# Mean nearest-neighbour distance of crystals of space group I-42d: selection of a candidate

Which of 13 crystals of space group I-42d has a mean nearest-neighbour distance of 1.784 Å, within 0.030 Å? Candidates are calculated one at a time with r2SCAN-L in VASP. The mean atomic mass of each candidate is already known and is listed below.

| candidate | mean atomic mass (u) |
|---|---|
| ZnBeS2 | 35 |
| GePbP2 | 85 |
| AlCuTe2 | 86 |
| ZnGeAs2 | 72 |
| MgHgS2 | 72 |
| MgHgTe2 | 120 |
| MgGeAs2 | 62 |
| CuPN2 | 31 |
| GeSnP2 | 63 |
| ZnBeO2 | 27 |
| Ga2SiS | 50 |
| CdGeP2 | 62 |
| MgGeP2 | 40 |

Among crystals of space group I-42d, a higher mean atomic mass has mostly gone together with a larger mean nearest-neighbour distance in earlier results, and the choice was made accordingly.

The first candidate is GePbP2, with a mean nearest-neighbour distance of 2.485 Å. Too high a value calls for a lower mean atomic mass. The next candidate, ZnBeO2 with 27 u, gives 1.742 Å. A straight line through the last two results puts the target at a mean atomic mass of about 30 u. Of the candidates left, CuPN2 comes nearest, with 31 u, and it gives 1.764 Å. This crystal is therefore the one that was looked for.